To find the strain along [0001] under uniaxial stress at which Ru4Si3Ge (R3) attains a density of 8.624 g/cm³, within 0.007 g/cm³, we performed a series of r2SCAN calculations with VASP. Since runs are possible only at -1.5, -0.75, 0, +0.75 and +1.5 %, the answer is restricted to these values.

The search started from 0 %, which gives a value of 8.692 g/cm³. It is known that stretching a crystal usually lowers its density. As the current result was too high, this pointed to +0.75 % as the next setting, and the run there gave 8.657 g/cm³. Drawing a straight line through the last two points suggests that the target is reached at roughly +1.46 %. At the nearest available setting, +1.5 %, the calculation yields 8.622 g/cm³. This is close enough to the target of 8.624 g/cm³ to fall within the tolerance, which ended the search.